## Tuning the lattice parameter a of Zn3Cd3Se2S4 (P3m1) by share of Zn replaced by Mg

Goal: find the share of Zn replaced by Mg at which Zn3Cd3Se2S4 (P3m1) has a lattice parameter a of 4.174 Å, within 0.007 Å. We use PBE calculations in the unnamed plane-wave code. The data set covers 0, 33.3, 66.7 and 100 % and no other settings.

Run 1 is at 0 %. The result is 4.081 Å. The first result, from an end setting, was too low. Settings on one side are all that is left. We try 66.7 % next. The result is 4.154 Å. Drawing a straight line through the last two results puts the target near 85 %. The closest setting we can use is 100 %. The result is 4.191 Å. No available setting works. 66.7 % gives a result on one side of 4.174 Å and 100 % on the other. They are neighbours. Both miss the tolerance. The nearest result is 4.191 Å, from 100 %. Interpolating between the two gives about 85 %.